**Films with (110) faces selected by electron affinity**

Among 8 films with (110) faces, one with an electron affinity of 4.662 eV within 0.050 eV is sought. Candidates are calculated one after another using PBE+D4 in CP2K. A relaxation with PBEsol preceded these calculations and supplied the crystal structures.

Values of band gap for the candidates, obtained in earlier calculations, are collected in the table below.

| candidate | crystal structure | film | band gap (eV) |
|---|---|---|---|
| GaB2As3(110) | Cmc2_1 | 5.4 Å | 0.734 |
| AlSb(110) | zinc blende | 13.1 Å | 0.651 |
| InAs(110) | zinc blende | 8.6 Å | 0.877 |
| NaCl(110) | rock salt | 9.9 Å | 4.257 |
| GaP(110) | zinc blende | 15.4 Å | 1.104 |
| ZnCdTe2(110) | I-42d | 8.9 Å | 1.716 |
| AlCuTe2(110) | I-42d | 8.5 Å | 0.856 |
| InP(110) | zinc blende | 6.2 Å | 0.622 |

Among films with (110) faces, a larger band gap has in earlier results mostly gone together with a smaller electron affinity, and the selection follows this relation.

The search begins with GaP(110), whose electron affinity comes out as 4.179 eV. Since the result is too low, AlSb(110) is chosen next for its smaller band gap (0.651 eV). Its calculation yields 4.277 eV. This is too low, so a crystal with a smaller band gap is taken next: InP(110), whose band gap is 0.622 eV. It gives 4.694 eV. This crystal thus meets the target of 4.662 eV within the tolerance and ends the search after three runs.